This search aimed to find, among 11 crystals of space group C2/c, one whose volume per atom came within 0.40 Å³ of 12.13 Å³. Each candidate was calculated in turn with PBE using VASP.

The following table lists the known mean atomic mass of each candidate.

<table>
<tr><th>candidate</th><th>mean atomic mass (u)</th></tr>
<tr><td>NbAg3O4</td><td>60.1</td></tr>
<tr><td>Sr2InNi2</td><td>81.5</td></tr>
<tr><td>NiH2SO5</td><td>19.2</td></tr>
<tr><td>Al2SiO5</td><td>20.3</td></tr>
<tr><td>Co2MoAs12</td><td>74.2</td></tr>
<tr><td>K2GeO3</td><td>33.1</td></tr>
<tr><td>CaAlF5</td><td>23.2</td></tr>
<tr><td>Li2PbO3</td><td>44.8</td></tr>
<tr><td>ZnP2O6</td><td>24.8</td></tr>
<tr><td>V2O5</td><td>26.0</td></tr>
<tr><td>HfNb3N4</td><td>64.2</td></tr>
</table>

Previous results for crystals of space group C2/c indicated that the mean atomic mass and the volume per atom mostly rose together, with a higher mean atomic mass usually meaning a larger volume per atom. This informed the selection. First, Sr2InNi2 was calculated, with a result of 24.03 Å³. The value exceeded the target, and ZnP2O6, whose mean atomic mass of 24.8 u was lower, was calculated next. It gave 11.98 Å³. This was the crystal that had been sought, and the search ended there.